**Screening crystals that contain magnesium for a target elastic constant C44**

In this protocol the elastic constant C44 of 8 crystals that contain magnesium is calculated one crystal after the other with revPBE+D3 in SIESTA until one of them reaches 168.12 GPa within 1.00 GPa.

The following table lists the volume per atom of each candidate, as known from earlier calculations.

```
candidate,structure,volume per atom (Å³)
MgI2,R-3m,34.80
MgCl2,R-3m,22.52
MgSiAs2,I-42d,23.53
MgHg2Te2Se,P3m1,32.31
MgCd2Te2Se,P3m1,32.04
MgSiN2,I-42d,10.72
MgBr2,R-3m,26.93
MgZn2Te2Se,P3m1,28.47
```

For crystals that contain magnesium, earlier results indicate that a larger volume per atom mostly comes with a lower elastic constant C44, so the next candidate is picked accordingly.

The first candidate is MgCd2Te2Se, for which the elastic constant C44 comes out as 8.47 GPa. To raise the value toward the target, a crystal with a smaller volume per atom is chosen next: MgSiN2, at 10.72 Å³, which gives 168.42 GPa. With 168.42 GPa, MgSiN2 satisfies the target of 168.12 GPa, and the search ends after two runs.